The surface energy should be 1.17 J/m², within 0.05 J/m². Candidates: 14 films that contain tin, calculated in turn with PBEsol in VASP 6.6.1.

Each candidate's mean nearest-neighbour distance is already known from earlier calculations, as listed below.

| candidate | crystal structure | film | mean nearest-neighbour distance (Å) |
|---|---|---|---|
| SnSiO4(010) | P2_1/c | 9.1 Å | 1.791 |
| AuSnBi(11-20) | P3m1 | 4.2 Å | 2.768 |
| Cs2SnI4Br2(110) | Imm2 | 6.6 Å | 2.971 |
| Ni2AuSn(001) | Cmcm | 6.4 Å | 2.582 |
| MgSnO2(010) | P2_1/m | 3.6 Å | 2.003 |
| GeSn3(001) | C2/c | 7.9 Å | 2.888 |
| LiMgSn(110) | half-Heusler | 4.5 Å | 2.831 |
| Cs2SnCl6(111) | Fm-3m | 6.0 Å | 2.693 |
| NiCuAgSn(100) | Pmn2_1 | 6.5 Å | 2.608 |
| AlAuSn2(11-20) | P-3m1 | 4.5 Å | 2.660 |
| Mg2Sn3O8(100) | C2/m | 14.8 Å | 2.016 |
| SnPb(001) | Pmma | 13.4 Å | 2.891 |
| SnPb4Se5(110) | I4/mmm | 9.1 Å | 2.956 |
| Zr2SnC(11-20) | P6_3/mmc | 5.0 Å | 2.382 |

The choice of candidates follows a trend seen earlier for films that contain tin. Those with a larger mean nearest-neighbour distance mostly have a lower surface energy.

Run 1, SnPb4Se5(110): 0.30 J/m².

The result is too low. Moving to a smaller mean nearest-neighbour distance, Zr2SnC(11-20) at 2.382 Å gives 2.11 J/m².

A straight line through the last two results puts the target at a mean nearest-neighbour distance of about 2.680 Å. Nearest remaining: Cs2SnCl6(111) (2.693 Å), which gives 0.07 J/m².

Linear estimate: target near mean nearest-neighbour distance 2.525 Å. Ni2AuSn(001), at 2.582 Å, is closest among those left and gives 1.27 J/m².

A linear estimate puts the target at a mean nearest-neighbour distance of about 2.591 Å. NiCuAgSn(100) comes nearest with 2.608 Å and yields 1.16 J/m².

That is within the tolerance around the target of 1.17 J/m², so this crystal is the answer. The search took five runs.